At which biaxial strain in the (010) plane does the minimum direct gap of AgHgAsS3 (Cc) reach 1.12 eV, give or take 0.01 eV? Calculations with LDA in GPAW 26.7.0 with local orbitals can answer that. For the geometry, an earlier relaxation with r2SCAN was used. Runs are possible at -1.6, -0.8, 0, +0.8 and +1.6 %, and at no other settings.

We start at 0 % and get 1.19 eV. That is too high, and a single run does not show which way to go, so the next run is at +1.6 %. It gives 1.31 eV. Drawing a straight line through the last two results puts the target near -0.93 %. We take -0.8 %, the closest setting on offer, and get 1.13 eV. This is close enough to the target of 1.12 eV, and the search stops.

The following table gathers the runs from start to finish, in the order they were made.

| strain (%) | minimum direct gap (eV) |
|---|---|
| 0 | 1.19 |
| 1.6 | 1.31 |
| -0.8 | 1.13 |